Screening crystals that contain cadmium by formation energy

We look for a crystal with a formation energy of -2.12 eV/atom, within 0.05 eV/atom. There are 9 crystals that contain cadmium to choose from. Each candidate is calculated on its own, with PBEsol in Quantum ESPRESSO.

We already know the mean atomic mass of all candidates. The table gives it.

```json
[
  {"candidate": "CdSn2Pb3Te4Se2 (Cmmm)", "mean atomic mass (u)": 136.65},
  {"candidate": "SrCd2As2 (P-3m1)", "mean atomic mass (u)": 92.46},
  {"candidate": "CdPb3Te3Se (P4/mmm)", "mean atomic mass (u)": 149.47},
  {"candidate": "Cs2CdS2O6 (R-3m)", "mean atomic mass (u)": 48.94},
  {"candidate": "Sc2Cd3O6 (R3m)", "mean atomic mass (u)": 47.56},
  {"candidate": "InCd (P4/nmm)", "mean atomic mass (u)": 113.61},
  {"candidate": "ZnBe3Cd2Te3Se3 (P31m)", "mean atomic mass (u)": 78.08},
  {"candidate": "Cd4HgSe5 (I-4m2)", "mean atomic mass (u)": 104.51},
  {"candidate": "MgCd4Te2Se3 (R3m)", "mean atomic mass (u)": 96.61}
]
```

For crystals that contain cadmium, earlier results show that a higher mean atomic mass mostly goes with a higher formation energy. We use this to pick the next candidate.

First we calculate InCd. Its formation energy is 0.02 eV/atom.

The value is above the target. So the next crystal should have a lower mean atomic mass. Sc2Cd3O6 has 47.56 u, and it gives -2.12 eV/atom.

This matches the target of -2.12 eV/atom. The search ends here.